## Search over share of As replaced by N for a wanted entropy at 298 K of GaAs (zinc blende)

The question addressed is which share of As replaced by N gives GaAs (zinc blende) an entropy at 298 K of 32.5 J/(K·mol of atoms) to within 0.8 J/(K·mol of atoms). The answer comes from a series of PBEsol calculations in VASP. Calculations are limited to a fixed set of settings, namely 0, 25, 50, 75 and 100 %.

A first calculation at 75 % yields 21.7 J/(K·mol of atoms). The value lies below the target. Since one run alone does not reveal the direction, a second run is made at 50 %, which gives 26.3 J/(K·mol of atoms). A linear estimate based on the last two runs gives about 16 %, and the run at the nearest available setting, 25 %, results in 30.5 J/(K·mol of atoms). The last step moved the value in the right direction but not far enough, so the next run goes further, to 0 %, and gives 33.0 J/(K·mol of atoms). This meets the target within the allowed tolerance, and the search ends with four runs in total.

The table below lists every run described above, in the order in which it was made.

```
share replaced (%),entropy at 298 K (J/(K·mol of atoms))
75,21.7
50,26.3
25,30.5
0,33.0
```